We're looking among 12 crystals of space group C2 that contain sulfur for one with a band gap of 0.4 eV, give or take 0.1 eV. Each candidate is calculated with PBEsol in VASP, one after the other. We can start from what earlier calculations tell us, namely the mean nearest-neighbour distance of each candidate:

| candidate | mean nearest-neighbour distance (Å) |
|---|---|
| CuAg5As2S8 | 2.3087 |
| MgAl2Se2S2 | 2.3310 |
| Ga2Cu2Te3S | 2.3907 |
| SiGe2S6 | 2.1819 |
| ZnHgSiSe2S2 | 2.2853 |
| ZnAu2SiSe2S2 | 2.2860 |
| AlGaAg2Se2S2 | 2.3642 |
| Zn6Te4SeS | 2.4784 |
| Tl2Fe2Ni2Te3S | 2.5122 |
| KAgSb2S4 | 2.5299 |
| BaSrC4S4N4 | 1.5296 |
| Ti2FeSeS2 | 2.4131 |

Among crystals of space group C2 that contain sulfur, a larger mean nearest-neighbour distance has mostly gone with a smaller band gap in earlier results, so we can use the mean nearest-neighbour distance as a guide.

We start with ZnHgSiSe2S2, and its band gap comes out at 1.0 eV. The value is above the target, so we move to Ti2FeSeS2, with its larger mean nearest-neighbour distance of 2.4131 Å. It gives 0.0 eV. The linear estimate says a mean nearest-neighbour distance of about 2.3620 Å. The best match left is AlGaAg2Se2S2, with 2.3642 Å, and it comes out at 1.1 eV. We're over the target, so the next candidate should have a larger mean nearest-neighbour distance. Ga2Cu2Te3S has 2.3907 Å, and it comes out at 0.4 eV. This result falls within the tolerance, which makes this crystal the one being looked for.